## Search over shear strain between [001] and [010] for a target band gap of WMoO6 (Pc)

This search looked for the shear strain between [001] and [010] that brought the band gap of WMoO6 (Pc) to 1.954 eV, within 0.005 eV, using r2SCAN calculations in VASP. Runs were possible only at 0, +1.2, +2.4 and +3.6 %.

The first run, at 0 %, gave 2.051 eV. Starting from an extreme setting gave a value that was too high. With every remaining setting on one side, +2.4 % was tried next, and the result was 2.005 eV. The step had been in the right direction but too short. A run at +3.6 %, further along, gave 1.954 eV. This met the target: at +3.6 % the value was 1.954 eV, after three runs in all.